# Biaxial strain in its plane required for a target mean nearest-neighbour distance in PtSe2 (single layer)

For PtSe2 (single layer), the biaxial strain in its plane giving a mean nearest-neighbour distance of 2.495 Å, within 0.001 Å, is located through PBEsol+SOC calculations in VASP. The available settings are limited to -0.75, 0, +0.75 and +1.5 %. No other values can be run.

A first calculation at +0.75 % yields 2.506 Å. The value is too high. Since stretching a crystal usually moves its atoms apart, the next run uses 0 %, which gives 2.500 Å. A linear estimate from the last two runs puts the target at about -0.63 %. The run at -0.75 %, the closest setting, gives 2.495 Å. That meets the target within the tolerance. The search stops here after three runs.